The Fermi velocity of LaCu2 (P6/mmm) is to reach 5.32 ×10⁵ m/s, within 0.01 ×10⁵ m/s, by a suitable choice of biaxial strain in the (11-20) plane. Calculations with PBEsol in VASP find it. Only the settings -1.5, -1, -0.5 and 0 % can be used for runs.

The first run, at −0.5 %, gives 5.40 ×10⁵ m/s.

Too high. A single run does not tell the direction, so we try −1.5 % as well and get 5.32 ×10⁵ m/s.

The result meets the target 5.32 ×10⁵ m/s within the tolerance, so no further run is needed.